At which thickness of a film with (110) faces would the electron affinity of GaSb (zinc blende) come to 3.72 eV, within 0.01 eV? This was determined by PW91 calculations in SIESTA 5.4.2. The geometries had been relaxed with a different method, PBE, prior to these calculations. The workflow allowed runs at 4.4, 8.8, 13.2 and 17.6 Å and at no other settings.

At 17.6 Å, the first run gave 3.95 eV. A value that was too high came from the first run, which had used the setting at the end of the range. The search therefore continued with 8.8 Å on the only side left, and this run gave 3.86 eV. Continuing in the same direction, the next run was made at 4.4 Å. The result was 3.72 eV. This met the tolerance, and no further runs were needed. In total, three runs were made.